The task is to find the pressure at which KBr (rock salt) has a band gap of 4.7 eV, within 0.1 eV, using PBEsol calculations in SIESTA 5.4.2. Runs are possible at 0, 1.5, 3 and 6 GPa, and at no other settings.

The first run, at 0 GPa, gives 4.5 eV.
With the first run at a limit of the range and its value too low, the remaining candidates all lie on one side. Trying 1.5 GPa next gives 4.7 eV.
This lands close enough to the target of 4.7 eV, and the search stops there.